Among 11 crystals of two elements, one with a volume per atom of 12.90 Å³ within 0.40 Å³ is sought. Each candidate is calculated separately using PBE in the unnamed code.

Each candidate is listed below with its known mean atomic mass.

| candidate | structure | mean atomic mass (u) |
|---|---|---|
| La3B2 | Pm-3m | 87.7 |
| MgTl2 | cubic Laves | 144.4 |
| Si2As | Pmmn | 43.7 |
| Zr4B | P6/mmm | 75.1 |
| Si2B3 | P4/mmm | 17.7 |
| CsAg2 | F-43m | 116.2 |
| GaP | wurtzite | 50.3 |
| Mg2Ge3 | I4_132 | 53.3 |
| Ba2B | R32 | 95.2 |
| WS | zinc blende | 108.0 |
| KW3 | P6_3/mmc | 147.7 |

Earlier results for crystals of two elements show that those with a higher mean atomic mass mostly have a larger volume per atom. This was used to guide the choice.

The search begins with La3B2, which gives 27.37 Å³. Because the result is too high, Si2As is calculated next, as its mean atomic mass of 43.7 u is lower. It gives 25.52 Å³. Too high a value calls for a lower mean atomic mass. The next candidate, Si2B3 with 17.7 u, gives 12.64 Å³. The search ends here, as this crystal fits the target. In total, three runs were made.